Here we want to know what share of Se replaced by S brings the volume per atom of CdSe (zinc blende) to 29.91 Å³, within a tolerance of 0.20 Å³. Each step is a calculation with PBE using VASP. Keep in mind that runs can only be done at the following settings: 0, 25, 50, 75 and 100 %.

Our first try is at 25 %, and it gives 28.84 Å³. That is too low. With only one run, we do not yet know which way to go, so a second run is made at 75 %. It gives 26.98 Å³. The result got worse, which means the direction was wrong. A run at 0 %, on the other side, gives 29.81 Å³. That is within the tolerance of the target, so the search is finished.